Our question concerns HfOs (CsCl type): what biaxial strain in the (111) plane brings its volume per atom to 17.7 Å³, give or take 0.1 Å³? To find out, we run MACE-MPA-0 calculations in MACE 0.3.16. The calculations in this exercise can only be run at the following settings: -2, -1, 0, +1 and +2 %.

The first calculation, at 0 %, yields 17.2 Å³. Our current result is too low, and we know that stretching a crystal usually gives it more volume. This tells us which side of the range to search, and the next run, with +1 %, gives 17.4 Å³.

A straight line through the last two runs reaches the target at about +2.5 %. The nearest available setting is +2 %, and it gives 17.7 Å³. That is close enough to the target of 17.7 Å³, and the search stops after three runs.